## Candidates with a given band gap from crystals of space group Fm-3m

For 13 crystals of space group Fm-3m, the question is which one has a band gap of 4.9 eV, give or take 0.3 eV. The band gap of each candidate is calculated in turn with r2SCAN in GPAW 26.7.0. For the crystal structures, a prior relaxation with PBEsol was used.

Already available for all candidates is the mean atomic mass, given in this table.

| candidate | mean atomic mass (u) |
|---|---|
| In3Bi | 138 |
| Sr2HfTiO6 | 50 |
| TiSnPb2O6 | 68 |
| K2TaCl6 | 52 |
| Sr2FeCuO6 | 39 |
| Cs2MgZnF6 | 47 |
| LiPt7 | 172 |
| Cs2MnF6 | 48 |
| Rb2LiMoF6 | 39 |
| Fe3Pb | 94 |
| Cs2NaAlCl6 | 53 |
| Nb3Mo | 94 |
| RbKMg2F6 | 29 |

For crystals of space group Fm-3m, earlier results suggest that the band gap is mostly smaller where the mean atomic mass is higher. Candidates are chosen with this in mind.

For Cs2MgZnF6, the first candidate, the result is 6.4 eV.

Too high. The search turns to TiSnPb2O6, whose mean atomic mass of 68 u is higher, and finds 3.1 eV.

A straight line through the last two results puts the target at a mean atomic mass of about 57 u. Of the remaining candidates, Cs2NaAlCl6 comes nearest (53 u), and it gives 4.9 eV.

For Cs2NaAlCl6, the result of 4.9 eV meets the target. In total, three runs were needed.